Finding the share of Ti replaced by Hf at which Ti3VO8 (C2/m) reaches a target lattice parameter b

The aim is to find the share of Ti replaced by Hf at which Ti3VO8 (C2/m) has a lattice parameter b of 5.8357 Å, to within 0.0200 Å. I use PBEsol in Quantum ESPRESSO. Runs are available at 0, 33.3, 66.7 and 100 % and at no other settings.

The first run, at 66.7 %, gives 6.1215 Å. That is too high, and one run does not show which way to go, so I try 100 %. It gives 6.2684 Å.

A straight line through the last two runs reaches the target at about 2 %. The nearest available setting is 0 %, which gives 5.8259 Å. It matches the target of 5.8357 Å within the tolerance. Search complete.